### Selection among crystals that contain niobium by density of states near the Fermi level

Here the aim was a density of states near the Fermi level of 1.331 states/eV per atom, within 0.050 states/eV per atom, among 12 crystals that contain niobium. Each candidate was calculated in turn at the PBE+rVV10L level in VASP.

For every candidate, the mean atomic mass is available beforehand, as listed below.

\begin{tabular}{lrr}
\hline
candidate & structure & mean atomic mass (u) \\
\hline
NbAl3 & I4/mmm & 43.46 \\
Nb3Au & Pm-3n & 118.92 \\
NbAg & R-3m & 100.39 \\
TaNbMoP3 & P-6 & 77.12 \\
Nb2Te3Se & P3m1 & 107.93 \\
NbVC2 & P4/mmm & 41.97 \\
TaNbP2 & P-6m2 & 83.95 \\
Ta2Nb3 & R-3m & 128.12 \\
NbAg & CsCl type & 100.39 \\
TiNbC2 & P4/mmm & 41.20 \\
NbN & NiAs type & 53.46 \\
NbAg & Cmmm & 100.39 \\
\hline
\end{tabular}

Guided by earlier results for crystals that contain niobium, candidates were chosen on the basis that a higher mean atomic mass mostly goes with a higher density of states near the Fermi level among them.

1. For NbAg (R-3m), the first candidate, the calculated density of states near the Fermi level is 0.900 states/eV per atom.
2. The result falls short of the target. Moving to a higher mean atomic mass, we calculated Ta2Nb3 (128.12 u) and obtained 1.327 states/eV per atom.

Accordingly, this is the crystal being sought, found after two runs.